Using SIESTA with PW91, 16 crystals that contain zirconium are screened one at a time for a formation energy of -3.66 eV/atom, within 0.10 eV/atom. The table below lists the mean nearest-neighbour distance of each candidate, taken from earlier calculations.

| candidate | structure | mean nearest-neighbour distance (Å) |
|---|---|---|
| ZrTiSi2O8 | P-4m2 | 1.682 |
| Zr3HfO8 | P-4m2 | 2.082 |
| ZrSiO4 | F-43m | 1.696 |
| ZrHfCuP | P2_1/m | 2.535 |
| ZrTaC2 | Fd-3m | 2.275 |
| CsRbZrF6 | P3m1 | 2.247 |
| ZrHfCoP | P2_1/m | 2.488 |
| Zr2SiGe3 | Cm | 2.679 |
| Ba2ZrTiO6 | Fm-3m | 2.195 |
| ZrWN2 | R-3m | 2.223 |
| LaZrCoAu | Amm2 | 2.681 |
| Sr2ZrHfO6 | I4/m | 2.201 |
| ZrSi2GeO8 | C2 | 1.686 |
| Zr2TiN3 | P2/m | 2.217 |
| ZrHfCN | P3m1 | 2.308 |
| ZrHfO4 | Pc | 2.074 |

Among crystals that contain zirconium, a larger mean nearest-neighbour distance has mostly gone with a higher formation energy in earlier results, and the search uses this as a guide.

Starting with Zr3HfO8 gives a formation energy of -3.55 eV/atom. With the result too high, the search moves to ZrHfO4, whose mean nearest-neighbour distance is 2.074 Å, a smaller value. It yields -3.57 eV/atom. Target of -3.66 eV/atom met. This crystal is the one the search was after.